A search was made for the share of Ba replaced by Sr that brought the lattice parameter a of BaSnO3 (cubic perovskite) to 4.107 Å, within 0.004 Å, using calculations with MACE-MPA-0 in MACE. Runs were possible only at the following settings: 0, 33.3, 66.7 and 100 %.

The initial setting was 0 %, for which 4.184 Å was obtained. Because the opening run sat at an extreme of the range and its result exceeded the target, the search continued from the one side left open. Setting 33.3 % was tried next and yielded 4.160 Å. The direction of the last step was correct, but the target had not yet been reached. A run at 66.7 % gave 4.135 Å. Although the previous step moved towards the target, it fell short, and a run at 100 % followed. The result was 4.109 Å. The value was within the tolerance, so the search concluded after four runs.

The table below lists each of these runs in the order in which it was performed.

```
share replaced (%)	a (Å)
0	4.184
33.3	4.160
66.7	4.135
100	4.109
```